The density of Sr2Sb2S3O2 (C2/m) as a function of the biaxial strain in the (001) plane

To find out at which biaxial strain in the (001) plane the density of Sr2Sb2S3O2 (C2/m) equals 4.97 g/cm³ to within 0.02 g/cm³, a series of PBEsol+D3 calculations was run in SIESTA 5.4.2. Only the settings -2.4, -1.2, 0, +1.2 and +2.4 % were available for the runs.

The search begins at 0 %, where the result is 4.84 g/cm³. Physics gives a clear hint here: stretching a crystal usually lowers its density. With the value too low, the next setting to try was −2.4 %, and it produced 5.00 g/cm³. With the target between the results for −2.4 % and 0 %, the setting −1.2 %, which lies between these two, was tried next and gives 4.92 g/cm³. Neither −2.4 % nor −1.2 % meets the tolerance, although the target of 4.97 g/cm³ lies between their results and the two settings are neighbours. The closest result is 5.00 g/cm³, from −2.4 %. Drawing a straight line between both results gives about −1.9 % for the target.